A search among crystals that contain nickel for a prescribed mean nearest-neighbour distance

Which of 14 crystals that contain nickel has a mean nearest-neighbour distance of 2.544 Å, within 0.010 Å? The candidates are calculated one by one with MACE-MPA-0 in MACE. The known mean atomic masses of the candidates are listed in the table below.

```
candidate      structure  mean atomic mass (u)
Co6Ni2SiGe3           Pm                    60
NiCu                Pmmn                    61
TiAlNi2          Heusler                    48
NiSn4               Ccce                   107
NiPdIr2Si2Ge2         Pm                    94
NiAs2               Pnnm                    70
Cd3Ni2AgPtSn3         Pm                   111
MnFeCo2Ni2Pt2     P4/mmm                    92
TaAlNi2          Heusler                    81
BaNiF4            Cmc2_1                    45
LuNi5             P6/mmm                    78
Fe2Ni3              Immm                    58
MnFeNi2            F-43m                    57
CoNiCu3Pt           P3m1                    84
```

For crystals that contain nickel, earlier results indicate that the mean nearest-neighbour distance is mostly larger where the mean atomic mass is higher. The choice of the next candidate follows this.

A first calculation for LuNi5 yields 2.476 Å.

This is too low, so a crystal with a higher mean atomic mass is taken next: CoNiCu3Pt, whose mean atomic mass is 84 u. It gives 2.528 Å.

As the value falls short of the target, the next candidate is chosen with a higher mean atomic mass. This is MnFeCo2Ni2Pt2 (92 u), which yields 2.537 Å.

This crystal is the one looked for, and no further candidates need to be examined.